# Finding the biaxial strain in its plane that gives CdIBr (single layer) the wanted maximum zone-centre phonon frequency without LO shift

We look for the biaxial strain in its plane at which CdIBr (single layer) has a maximum zone-centre phonon frequency without LO shift of 165.60 cm⁻¹, within 0.40 cm⁻¹, and run WC calculations in SIESTA 5.4.2 to find it. Only -0.8, 0, +0.8 and +1.6 % are available as settings for the runs.

Our first run uses 0 % and returns 171.08 cm⁻¹. The value is too high. With only one run we cannot tell the direction, so a second run at +1.6 % follows and gives 165.51 cm⁻¹. With this result inside the tolerance, the search is complete. Interpolating between the runs, exactly 165.60 cm⁻¹ lies at about +1.574 %.